The biaxial strain in the (001) plane at which Sr2AsH (P4/mmm) reaches a given mean nearest-neighbour distance

The runs below search for the biaxial strain in the (001) plane that gives Sr2AsH (P4/mmm) a mean nearest-neighbour distance of 2.697 Å, allowing 0.005 Å either way. They were done with PBE in VASP. Calculations exist at -3, -2, -1 and 0 %. Settings in between were not run.

A first run is made at -3 %. It gives 2.660 Å.
Because stretching a crystal usually moves its atoms apart, a value that is too low tells us which side to search next. The next setting is -2 %, with a result of 2.683 Å.
The last two runs define a straight line that meets the target at about -1.4 %. The nearest setting available is -1 %, where the calculation gives 2.706 Å.
No available setting gives a result close enough to 2.697 Å. The target lies between the results of two neighbouring settings, -2 % and -1 %, and neither is within the tolerance. -1 % comes closest, with 2.706 Å. On a straight line between the two results, the target falls at about -1.4 %.